At which pressure does the volume per atom of Cu (hcp) come to 11.12 Å³, within a tolerance of 0.03 Å³? This is established through calculations with PET-OMAD-S using UPET 0.3.1. For this purpose, computations are limited to the values 0, 3, 6 and 9 GPa.

At 0 GPa, the first run produces a value of 11.34 Å³.

It is known that pressure lowers the volume per atom. As the value at this stage is too high, the search proceeds to 6 GPa, which gives 10.93 Å³.

Drawing a straight line through the two most recent runs gives an estimate of about 3.2 GPa. Of the available settings, 3 GPa lies nearest, and the run there gives 11.12 Å³.

With this result the target of 11.12 Å³ is met within the tolerance, and the search is complete.